Among 14 crystals of two elements, we look for one with a density of 2.1 g/cm³, within 0.3 g/cm³, calculating each candidate separately with PBE in the unnamed plane-wave code. For every candidate, the mean atomic mass is known in advance and given below.

| candidate | structure | mean atomic mass (u) |
|---|---|---|
| La4H | Im-3m | 111.3 |
| Mg5O | R-3m | 22.9 |
| BAs | P4_32_12 | 42.9 |
| WC3 | P6_3/mmc | 55.0 |
| FePt3 | P6/mmm | 160.3 |
| BiAs | zinc blende | 142.0 |
| Ni3F | I4/mmm | 48.8 |
| Be2Rh | R-3m | 40.3 |
| BiCl2 | rutile | 93.3 |
| NaCl | I4/mmm | 29.2 |
| CaSe | rock salt | 59.5 |
| TiTe2 | P4/nmm | 101.0 |
| SiGe2 | fluorite | 57.8 |
| TeO2 | P4_12_12 | 53.2 |

Earlier results indicate that, for crystals of two elements, the density is mostly higher where the mean atomic mass is higher. The choice of candidates follows this pattern.

The first candidate is SiGe2, and its density comes out as 4.8 g/cm³.

Since the value is too high, we turn to Mg5O, with a lower mean atomic mass of 22.9 u. The result is 2.0 g/cm³.

With this result, the search has found its crystal after two runs.